# Finding the strain along [001] under uniaxial stress that gives Al2GaInSb4 (Pm) a chosen band gap

We want to find the strain along [001] under uniaxial stress at which Al2GaInSb4 (Pm) has a band gap of 1.43 eV, within 0.01 eV. To find it, we use calculations with PBE0@PBE, carried out in GPAW 26.7.0. These calculations start from structures that had been relaxed with PBEsol, not with the method used for the values themselves. Calculations are available only at the following settings: -1.5, -1, -0.5 and 0 %.

A first run at 0 % yields 1.50 eV. Since the first run already sat at one end of the range of settings and its value was too high, the remaining candidates all lie on one side of it. Of these, -0.5 % comes next, and it gives 1.46 eV.

A straight line through the last two runs reaches the target at about -0.88 %. The nearest available setting is -1 %, which gives 1.41 eV. The results for -1 % and -0.5 % enclose the target of 1.43 eV. These two settings are neighbours, so there is nothing in between to try, and neither result lies within the tolerance. The closest result is the one for -1 %, namely 1.41 eV. On a straight line between the two, the target corresponds to roughly -0.80 %.

The runs described above are set out in the next table, in the same order in which they were carried out.

| strain (%) | band gap (eV) |
|---|---|
| 0 | 1.50 |
| -0.5 | 1.46 |
| -1 | 1.41 |